Which of these 11 crystals that contain zinc has a bulk modulus of 130 GPa, within 4 GPa? We calculate the bulk modulus for one candidate at a time, using PET-OMat-S in UPET 0.3.1.

Earlier calculations give us the volume per atom of every candidate, listed here:

| candidate | structure | volume per atom (Å³) |
|---|---|---|
| ZnCu3Se3S | Pm | 20.525 |
| ScZnNi | Cmcm | 15.585 |
| Hf3ZnGa3Co2 | P-6 | 15.865 |
| Zn3Cd2Te2S3 | R3m | 26.199 |
| Zn5HgS6 | Pm | 21.211 |
| Ti2ZnNiO6 | R3 | 10.527 |
| Zn2SiGeP4 | I-4 | 19.886 |
| MgZn3CdSe5 | Imm2 | 25.466 |
| Mg2Zn2Cd4Te5Se3 | Pm | 31.540 |
| MgZnCd2Te3Se | Pm | 32.329 |
| Zn3O4 | Fd-3m | 11.130 |

We can use a trend seen in earlier results for crystals that contain zinc. Those with a larger volume per atom mostly have a lower bulk modulus, which tells us where to look.

1. We start with ScZnNi. Its bulk modulus comes out as 104 GPa.
2. To bring the value up, we go to a crystal with a smaller volume per atom: Zn3O4, at 11.130 Å³. This gives 133 GPa.

This crystal matches the target of 130 GPa, so we are done after two runs.